Among 11 crystals of three elements, we look for one with a Young's modulus of 64 GPa ± 10 GPa. Candidates are calculated one by one with PET-OMAD-S in UPET 0.3.1.

The table lists the mean nearest-neighbour distance of each candidate, taken from earlier calculations.

```
candidate	structure	mean nearest-neighbour distance (Å)
NbCu3Te4	I-42m	2.568
Si3Ge5Sn2	Cm	2.447
LaMg3Si2	P6/mmm	2.844
AlCuAg	Imma	2.576
ZrTa2N3	P-3m1	2.194
MgCdS2	R3m	2.465
Y2CdS4	I-42d	2.604
Cd4HgS5	P3m1	2.526
Zr2VB6	R-3m	1.990
Zr4AsN3	Pm-3m	2.412
W2SeO9	Cmmm	1.840
```

In earlier results on crystals of three elements, the Young's modulus was mostly lower for those with a larger mean nearest-neighbour distance. This trend guides the choice.

We begin with W2SeO9. Its Young's modulus comes out as 277 GPa.

The last result is above the target, so ZrTa2N3 follows, whose mean nearest-neighbour distance of 2.194 Å is larger. It yields 296 GPa.

Contrary to what its mean nearest-neighbour distance suggests, the value for ZrTa2N3 moved away from the target. Factors other than the mean nearest-neighbour distance matter, and the search goes on. Since the value exceeds the target, we pick Y2CdS4, with a larger mean nearest-neighbour distance of 2.604 Å. Its result is 64 GPa.

That matches the target of 64 GPa, and the search among the crystals stops here.